## Finding the share of S replaced by Se that gives SiS2 (CdI2 type) a chosen lattice parameter c

We want the share of S replaced by Se that brings the lattice parameter c of SiS2 (CdI2 type) to 5.8523 Å. A deviation of up to 0.0020 Å is accepted. The runs use rVV10, in the unnamed plane-wave code. We can only run the calculations at 0, 2.08, 3.12 and 5.56 %.

We start at 0 %. The result is 5.8409 Å. The first setting was the outermost one available. Its value was too low. So the remaining choices all lie on one side. We try 2.08 % next and obtain 5.8513 Å. Done. At 2.08 % we get 5.8513 Å, which meets the target of 5.8523 Å.